Search of crystals of three elements for a target band gap

This memo records a search among 11 crystals of three elements for a band gap of 2.57 eV within 0.20 eV, calculating one candidate at a time with HSE06@PBE in GPAW 26.7.0. Structures: relaxed in advance with PBEsol, not with the method used for these values.

The mean atomic mass of each candidate is already known and is listed below.

\begin{tabular}{lrr}
\hline
candidate & structure & mean atomic mass (u) \\
\hline
CdPbSe2 & Pmn2\_1 & 119 \\
K2SnSe3 & P-1 & 72 \\
ZrSnO4 & I4\_1/a & 46 \\
NaLi3Br4 & Pm-3m & 45 \\
AlIn2As3 & Cm & 80 \\
MgHgSe2 & Pm & 96 \\
La2MgS4 & spinel & 61 \\
SnSiO4 & I-4m2 & 35 \\
InHF2 & P4/mmm & 38 \\
Na2PtF6 & P-3m1 & 39 \\
MgAl2O4 & Imma & 20 \\
\hline
\end{tabular}

Earlier results for crystals of three elements show that a higher mean atomic mass mostly goes with a smaller band gap. This guides the choice among crystals of three elements.

SnSiO4 is calculated first. Its band gap is 3.83 eV. The last value is too high. Moving to a higher mean atomic mass, the next candidate is La2MgS4, with 61 u. It gives 2.60 eV. This crystal is the one sought. The search is complete.